# Screening crystals of space group P-3m1 for a target refractive index

From a set of 14 crystals of space group P-3m1, a crystal with a refractive index of 2.385 is sought, with a tolerance of 0.050. The refractive index is computed for one candidate at a time using PBEsol in VASP 6.6.1.

Values of the band gap from earlier calculations are available for each candidate and are shown in the table below.

| candidate | band gap (eV) |
|---|---|
| LaScO3 | 2.91 |
| Cs2GeF6 | 6.12 |
| BaLi2MgP2O8 | 4.97 |
| Ba2HN | 1.41 |
| K2SnF6 | 5.26 |
| Ca2MgTe3 | 1.49 |
| LiGaS2 | 1.38 |
| Sr3ZrTi2O9 | 2.17 |
| Sr3HfTi2O9 | 2.21 |
| ScAl2InO6 | 2.90 |
| Ca2MgSe3 | 2.04 |
| Y2O3 | 4.12 |
| Cs3P2Cl9 | 1.95 |
| Ca2MgS3 | 2.33 |

The selection of candidates is guided by earlier results for crystals of space group P-3m1, in which a larger band gap mostly goes with a lower refractive index.

1. Starting with ScAl2InO6, the result obtained is 2.007.
2. This is too low, so a crystal with a smaller band gap is chosen next: Ca2MgTe3, with a band gap of 1.49 eV. It gives 2.724.
3. The straight line through the two latest results reaches the target at a band gap near 2.16 eV. Sr3ZrTi2O9, whose band gap of 2.17 eV is the closest among those left, gives 2.376.

The value agrees with the target of 2.385 within the tolerance, so this crystal is the one being looked for.